Selecting from crystals that contain iron by target Debye temperature

This brief searches 11 crystals that contain iron for a Debye temperature of 273 K within 5 K. Candidates are calculated one by one with SevenNet-0 in SevenNet.

Earlier calculations give the following mean nearest-neighbour distance for each candidate.

| candidate | structure | mean nearest-neighbour distance (Å) |
|---|---|---|
| Mn2FeIr | Heusler | 2.563 |
| MnFe3Co2 | P-3m1 | 2.377 |
| MnFeCo2 | P4mm | 2.401 |
| FeCoNiPd | Pmmm | 2.531 |
| Ti2GaFeCo2 | Cmcm | 2.467 |
| AlFeBi2O6 | R3 | 2.015 |
| Fe2Co5Cu3 | P3m1 | 2.463 |
| FeCo4 | C2/m | 2.470 |
| Mn3FeIr12 | Im-3m | 2.684 |
| Fe5Ni3 | Cmmm | 2.445 |
| Fe2NiPt | R-3m | 2.550 |

Earlier results for crystals that contain iron show that those with a larger mean nearest-neighbour distance mostly have a lower Debye temperature, which guides the choice.

Candidate one is AlFeBi2O6: 361 K. Above target. Next is MnFe3Co2, whose mean nearest-neighbour distance is larger, at 2.377 Å. It returns 383 K. The rule of thumb fails for MnFe3Co2, whose result lies further from the target. The mean nearest-neighbour distance is not the only factor. The search goes on. As the value is above the target, Mn3FeIr12 is chosen next for its larger mean nearest-neighbour distance of 2.684 Å. It yields 271 K. That matches the target of 273 K within the tolerance, so this is the crystal looked for, found after three runs.